For HgCdSe2 (P-4m2), the in-plane stress is to reach 0.14 GPa, within 0.04 GPa. The biaxial strain in the (001) plane needed for this is found with PBE calculations in ABINIT. The calculations cover only the settings -1, -0.5, +0.5 and +1 %.

The first run, at +1 %, gives 0.35 GPa. The next run uses −0.5 % and gives −0.18 GPa. This choice follows from the last result, which was too high, and from the fact that more stretching needs more tensile stress.

A straight line through the last two points crosses the target at about +0.41 %. The run at +0.5 %, the nearest setting, gives 0.16 GPa. This result, 0.16 GPa at +0.5 %, meets the target of 0.14 GPa. The search needed three runs.